### Tuning the mean nearest-neighbour distance of AlGaIn2Sb4 (P3m1) through the biaxial strain in the (11-20) plane

The aim is to find the biaxial strain in the (11-20) plane at which AlGaIn2Sb4 (P3m1) has a mean nearest-neighbour distance of 2.736 Å, to within 0.003 Å. Each run uses PBE in VASP. No setting other than -3.6, -2.4, -1.2 and 0 % is available for a run.

The first run, at 0 %, gives 2.757 Å. The current result is too high, and stretching a crystal usually moves its atoms apart. This points to -1.2 % as the next setting. The run there gives 2.738 Å. The result of 2.738 Å at -1.2 % lies within the tolerance. The search ends after two runs.